Which of 9 crystals of space group I4/mmm has a volume per atom of 16.24 Å³, within 0.30 Å³? The volume per atom is calculated for one candidate at a time with PBE+U in VASP.

For each candidate the mean atomic mass is known beforehand:

\begin{tabular}{lr}
\hline
candidate & mean atomic mass (u) \\
\hline
Sr2MnSbO6 & 44.79 \\
Sr5Fe2MoO10 & 44.76 \\
Gd12In3Fe2 & 137.83 \\
Eu2Ga10Ni & 81.53 \\
Ba2Sr2Mn3O10 & 45.57 \\
Sr2VPO6 & 35.32 \\
Li2Gd2Ga8Fe & 72.46 \\
Ba5Mn3O10 & 56.19 \\
Gd2Cu6As2P3 & 72.20 \\
\hline
\end{tabular}

Earlier results for crystals of space group I4/mmm show that those with a higher mean atomic mass mostly have a larger volume per atom, which guides the choice of candidates.

The first candidate, Ba2Sr2Mn3O10, gives a volume per atom of 13.14 Å³.

To raise the result, Gd2Cu6As2P3, with a higher mean atomic mass of 72.20 u, is calculated next: 16.34 Å³.

This crystal meets the criterion, and the search concludes after two runs.